This search asks which strain along [001] under uniaxial stress gives CsCdF3 (cubic perovskite) a band gap of 6.309 eV, with a tolerance of 0.009 eV. The answer comes from a series of calculations with GLLB-SC in GPAW 26.7.0. Before these calculations, the crystal structures had already been relaxed with a different method, r2SCAN. Only 0, +1.2, +2.4 and +3.6 % are available as settings for the runs, and any answer must be chosen from among them.

At 0 %, the starting point of the search, the result is 6.360 eV. Since the first run sat at the edge of the available settings and its value was too high, all remaining candidates lie on one side. Of these, +2.4 % comes next, and it gives 6.242 eV. If we draw a straight line through the two most recent results, it meets the target near +1.0 %. We therefore run at +1.2 %, the closest available setting, and get 6.304 eV. This is close enough to 6.309 eV to count as a match, so no further runs are needed. In total we made three runs.

For reference, here are all of these runs again, in the order they were made.

| strain (%) | band gap (eV) |
|---|---|
| 0 | 6.360 |
| 2.4 | 6.242 |
| 1.2 | 6.304 |